Which of these 11 crystals of space group R3m has a band gap of 4.1 eV, within 0.1 eV? I calculated the band gap one candidate at a time with HSE06 in the unnamed code.

The table lists the volume per atom of each candidate, known from previous calculations.

```
candidate   volume per atom (Å³)
BaSrTi2O6                   12.4
Ga4InP5                     21.4
SnPb4TeSe4                  29.9
MgZnSe2                     24.7
BaTiO3                      12.9
InGaZnO4                    11.7
BaPbO3                      15.6
K2TaNbO6                    12.8
SrTiO3                      11.9
CdHgS2                      25.7
In4AsP3                     26.4
```

The choice leans on earlier results for crystals of space group R3m, where a larger volume per atom has mostly meant a smaller band gap. The first run is for SnPb4TeSe4: 0.6 eV. Too low. Going to a smaller volume per atom, I picked BaTiO3 (12.9 Å³), which gives 4.1 eV. This result fits, so this crystal is the answer and the search ends.